This search looked for a crystal among 11 films with (111) faces whose electron affinity came to 1.33 eV within 0.10 eV, calculating each candidate in turn with HSE06@PBE in GPAW. Before these calculations, all structures had been relaxed using PBEsol. Before the search, the band gap of each candidate was known from earlier calculations. The values were these.

```
candidate      crystal structure                              film  band gap (eV)
Cs2ZrI6(111)               Fm-3m                            13.3 Å            3.1
Si(111)                  diamond                  12.5 Å, H-capped            1.6
Li8Ag2O5(111)                  –           13 Å, Ag at the surface            1.3
Rb2Se(111)          antifluorite                             9.2 Å            2.6
C(111)                   diamond                  12.3 Å, H-capped            3.4
SrF2(111)               fluorite                             6.6 Å            8.4
Mg2Si(111)          antifluorite                            14.6 Å            0.9
Na2S(111)                      –           11 Å, Na at the surface            3.4
Si4F(111)                      –  13 Å, H-capped, F at the surface            1.5
CaClF(111)                     –             8 Å, F at the surface            6.4
Li2O(111)           antifluorite                            15.9 Å            4.3
```

In earlier results for films with (111) faces, those with a larger band gap had mostly shown a smaller electron affinity. The candidates were selected on this basis. The search started with Si4F(111), for which the result was 5.45 eV. The value lay above the target. SrF2(111), with a larger band gap of 8.4 eV, was calculated next and gave 1.12 eV. This was too low, so a crystal with a smaller band gap came next: CaClF(111), with 6.4 eV. It gave 1.30 eV. This crystal was the one sought, and no further candidates were examined.